Selecting from films with (0001) faces for a required surface energy

Using PET-OMAD-S in UPET, we calculate the surface energy of 16 films with (0001) faces one after the other until one of them comes within 0.08 J/m² of 2.16 J/m².

The table below gives the mean nearest-neighbour distance for each candidate, taken from earlier calculations.

\begin{tabular}{lrrr}
\hline
candidate & crystal structure & film & mean nearest-neighbour distance (Å) \\
\hline
K(0001) & hcp & 15.6 Å & 4.64 \\
ScHf3(0001) & P6\_3/mmc & 7.6 Å & 3.03 \\
InMo3Te3(0001) & P6\_3/m & 9.1 Å & 2.77 \\
MoSi2(0001) & P6\_222 & 8.8 Å & 2.50 \\
RbMo3Te3(0001) & P6\_3/m & 11.4 Å & 2.82 \\
Ir3W(0001) & P6\_3/mmc & 4.4 Å & 2.56 \\
MgTiO3(0001) & R-3 & 4.6 Å & 1.91 \\
Ti3Ga(0001) & P6\_3/mmc & 6.9 Å & 2.74 \\
TaSi2(0001) & P6\_222 & 13.2 Å & 2.56 \\
SrIn3(0001) & P6\_3/mmc & 10.0 Å & 3.20 \\
Ge3N4(0001) & P6\_3/m & 4.6 Å & 1.78 \\
CaMg2Sb2(0001) & P-3m1 & 22.4 Å & 2.89 \\
BaSn3(0001) & P6\_3/mmc & 8.1 Å & 3.12 \\
Tl3Pb(0001) & P6\_3/mmc & 11.2 Å & 3.38 \\
TaSiGe(0001) & P3\_212 & 4.4 Å & 2.54 \\
ZnAlGa(0001) & R-3m & 13.8 Å & 2.56 \\
\hline
\end{tabular}

In films with (0001) faces, as earlier results show, the surface energy mostly decreases as the mean nearest-neighbour distance becomes larger. This served as our guide in the search.

The first candidate is BaSn3(0001), and its surface energy comes out as 0.40 J/m². The last result falls short, so we go to Ge3N4(0001), where the mean nearest-neighbour distance is smaller (1.78 Å). The calculation gives 2.17 J/m². This crystal is the one the search was after. Finding it took two runs in total.